# Minimum direct gap across crystals that contain gallium: locating a wanted value

We look for a crystal among 16 crystals that contain gallium with a minimum direct gap of 2.281 eV, to within 0.090 eV. Each candidate is calculated separately, using PBEsol+D3(BJ) in Quantum ESPRESSO. The geometries used here come from an earlier relaxation with PBEsol. To guide the choice, here is the mean atomic mass of every candidate, known before the search.

| candidate | mean atomic mass (u) |
|---|---|
| AlGaInN3 (P3m1) | 42.26 |
| Ga2InN3 (Cmc2_1) | 49.38 |
| MgGa2O4 (spinel) | 32.54 |
| Al2GaIn3P6 (P3m1) | 54.50 |
| SrGa2As2 (P2_1/c) | 75.38 |
| AlGaInP3 (Cm) | 50.74 |
| MgGa4CdO8 (F-43m) | 38.83 |
| GaB3SbAs3 (Pmm2) | 56.08 |
| Cs2Ga2Br3Cl3 (Fmm2) | 75.13 |
| AlGa2P3 (I-4m2) | 43.23 |
| AlGa2InO6 (Cm) | 37.72 |
| GaAl3As4 (R3m) | 56.29 |
| Ga3InO6 (Cm) | 42.00 |
| AlGaInP3 (P3m1) | 50.74 |
| InGaZnO4 (R3m) | 44.85 |
| AlGaInAs3 (P3m1) | 72.72 |

Among crystals that contain gallium, a higher mean atomic mass has mostly gone with a smaller minimum direct gap in earlier results, and the search uses this to choose the next candidate.

1. The search begins with Al2GaIn3P6, whose minimum direct gap is 0.808 eV.
2. The target lies above this result, so the search continues with MgGa2O4, which has a lower mean atomic mass of 32.54 u. It yields 3.291 eV.
3. A linear estimate based on the last two results points to a mean atomic mass of about 41.47 u. The nearest candidate still available is Ga3InO6, with 42.00 u. It gives 1.815 eV.
4. Fitting a straight line to the last two results places the target at a mean atomic mass of about 39.01 u. MgGa4CdO8, at 38.83 u, is the closest of those left, and its result is 2.308 eV.

That settles it after four runs: this crystal is the one we were looking for.